## Search over biaxial strain in the (110) plane for a target maximum zone-centre phonon frequency without LO shift of KMgF3 (cubic perovskite)

The question was at which biaxial strain in the (110) plane the maximum zone-centre phonon frequency without LO shift of KMgF3 (cubic perovskite) reached 441.92 cm⁻¹, within 2.00 cm⁻¹. I answered it with calculations using PBE in Quantum ESPRESSO. The calculations could only be run at -1, -0.5, 0, +0.5 and +1 %.

I started at 0 %, which gave 427.51 cm⁻¹. The result fell short of the target, and I did not yet know which way to go, so I ran −0.5 % next to find out. It gave 442.88 cm⁻¹. Since that was close enough to 441.92 cm⁻¹, no further runs were needed.